From 8 crystals of three elements, a crystal with an effective electron mass of 0.669 mₑ, within 0.030 mₑ, is to be found. Candidates are calculated singly with rVV10 in Quantum ESPRESSO. The calculations were based on structures previously relaxed with PBEsol.

Earlier calculations give the following values of minimum direct gap for the candidates.

| candidate | minimum direct gap (eV) |
|---|---|
| Be4Te3Se (P-4m2) | 1.79 |
| KLaS2 (R-3m) | 2.76 |
| HfTiO4 (R-3m) | 1.86 |
| Cd2As2O7 (C2/m) | 2.00 |
| KBrO3 (R3m) | 3.56 |
| LaYO3 (P-3m1) | 3.86 |
| Mg2As2O7 (C2/m) | 3.21 |
| GaIn2P3 (I-4m2) | 0.74 |

For crystals of three elements, earlier calculations indicate that the effective electron mass is mostly larger where the minimum direct gap is larger. Candidates are selected with this in mind. An effective electron mass of 0.265 mₑ is obtained for Cd2As2O7, the first candidate. This is too low, so a crystal with a larger minimum direct gap is taken next: Mg2As2O7, with 3.21 eV. It gives 0.391 mₑ. Too low. A larger minimum direct gap is chosen next, that of LaYO3 (3.86 eV), which yields 1.038 mₑ. The linear estimate based on the last two results is a minimum direct gap of 3.49 eV. KBrO3, with 3.56 eV, is the closest candidate left, and 0.646 mₑ is obtained. KBrO3 meets the target of 0.669 mₑ with 0.646 mₑ, after four runs.